Which of 11 crystals that contain aluminium has a minimum direct gap of 5.06 eV, within 0.20 eV? Runs with WC in SIESTA 5.4.2 test one candidate at a time.

For each candidate, earlier calculations provide the volume per atom. These values are listed below.

```
candidate          volume per atom (Å³)
AlGa2N3 (Cmc2_1)                 11.193
AlBN2 (P3m1)                      8.269
Al2Ga3InP6 (P3m1)                21.481
Y2ScAlO6 (R3)                    12.030
Al3GaFe2 (C2)                    12.719
Y2AlInN4 (P3m1)                  15.600
Al2Ga3Sb3As2 (Cm)                26.645
AlGa7As5P3 (Cm)                  22.183
ScAl3N4 (Pm-3m)                   9.260
AlBiO3 (R3c)                     10.974
Al6SbAs5 (Cm)                    24.140
```

The choice uses a trend seen before in crystals that contain aluminium. Crystals of this kind with a larger volume per atom mostly have a smaller minimum direct gap. The search starts with Y2ScAlO6. Result: 4.65 eV. Too low. So the next candidate has a smaller volume per atom. This is AlBiO3, at 10.974 Å³. Result: 2.71 eV. The result of AlBiO3 contradicts the rule of thumb. It lies further from the target. The volume per atom is not the only factor. The search goes on. As the value falls short of the target, the next candidate should have a smaller volume per atom. This is AlBN2, at 8.269 Å³, which gives 5.13 eV. This crystal meets the target. The search is complete.